Calculations at the PBE level with the unnamed code were used to find the share of Ni replaced by Co for which the formation energy of FeNi3 (Cu3Au type) equals -0.0678 eV/atom to within 0.0050 eV/atom. Runs can be performed only at the settings 0, 33.3, 66.7 and 100 %, and no intermediate values are accessible.

At 100 %, a value of 0.0127 eV/atom was obtained. The first run sat at the edge of the available settings and exceeded the target. The search therefore moved inward to 66.7 %, where the result was -0.0314 eV/atom.

Linear estimation from the last two runs gives approximately 39 %. The calculation was therefore performed at 33.3 %, the nearest setting available, and gave -0.0665 eV/atom. This result agrees with the target within the tolerance, so that no further runs were required.

All runs described above are listed in the following table in the order in which they were performed.

```
share replaced (%)  formation energy (eV/atom)
100                                     0.0127
66.7                                   -0.0314
33.3                                   -0.0665
```